We look for the biaxial strain in the (001) plane that brings the strain normal to the plane of V2MoO8 (Cmm2) to −3.0 %, within 0.3 %, using CHGNet 0.3.0 calculations in the chgnet package. We can compute the crystal only at -2, -1, +1 and +2 %.

The first run, at +1 %, gives −1.3 %. The current value is too high. It is known that a crystal that is stretched in a plane usually gets thinner across it, so the search shifts to +2 % and finds −2.8 %. The value falls inside the tolerance around the target, which ends the search after two runs.